### Searching crystals that contain magnesium for a wanted longitudinal speed of sound

Among 14 crystals that contain magnesium, the task is to find one with a longitudinal speed of sound of 5.28 km/s, within 0.10 km/s. Candidates were run with PBEsol in VASP 6.6.1, one by one. Previous calculations already provide the volume per atom for all candidates. They are collected in the table.

| candidate | volume per atom (Å³) |
|---|---|
| MgTiSe3 (R-3) | 21.661 |
| Y3Mg2Zn (P-3m1) | 24.763 |
| Mg2Ge (P4/nmm) | 20.215 |
| MgHgTe2 (P-4m2) | 33.971 |
| CaMg2ZnCd2Se6 (Cm) | 27.481 |
| MgZnTe2O8 (P2) | 11.150 |
| Mg2Cd3TeS4 (I-4m2) | 25.475 |
| Mg6TeSe5 (P31m) | 27.226 |
| MgCd3 (Cu3Au type) | 20.571 |
| CaMg2Hg3O6 (C2/m) | 14.489 |
| Sr3MgO4 (Pm-3m) | 15.503 |
| MgSO4 (I-4) | 17.332 |
| LuMg (CsCl type) | 24.884 |
| Mg4GeSnO8 (P2/m) | 10.448 |

The choice is guided by earlier results for crystals that contain magnesium. In these, crystals with a larger volume per atom mostly have a lower longitudinal speed of sound.

The first candidate is Mg2Cd3TeS4, whose longitudinal speed of sound comes out at 4.28 km/s. Below the target, so the search turns to a smaller volume per atom. For Mg2Ge, with a volume per atom of 20.215 Å³, the result is 5.30 km/s. That settles it. This crystal is the one looked for, after two runs in total.